Dependence of the film height of TaSnS4 (single layer) on the biaxial strain in its plane and search for a target value

Calculations with PBE, performed in VASP 6.6.1, are used to find the biaxial strain in its plane that brings the film height of TaSnS4 (single layer) to 2.84 Å within 0.01 Å. The set of settings for which runs are possible is limited to -1.2, 0, +1.2 and +2.4 %.

The initial run is performed at 0 % and gives 2.88 Å.

This value is too high. Since a single run does not show in which direction the setting must be changed, a second calculation is performed at +1.2 %, which gives 2.84 Å.

Since the deviation from 2.84 Å is within the tolerance, this setting was accepted and the search was terminated after two runs.